### Search over biaxial strain in the (10-10) plane for the mean nearest-neighbour distance of Mg2Sn2As3 (R3m)

This section finds, by PET-OMAD-S calculations in UPET 0.3.1, the biaxial strain in the (10-10) plane at which the mean nearest-neighbour distance of Mg2Sn2As3 (R3m) comes within 0.0010 Å of 2.7085 Å. Calculations are available only at -3, -2, -1 and 0 %.

The first run, at 0 %, gives 2.7170 Å. The result is too high. The next setting, -1 %, was taken on the side indicated by the fact that stretching a crystal usually moves its atoms apart. It gave 2.7091 Å. This meets the target within the tolerance. No further runs were made.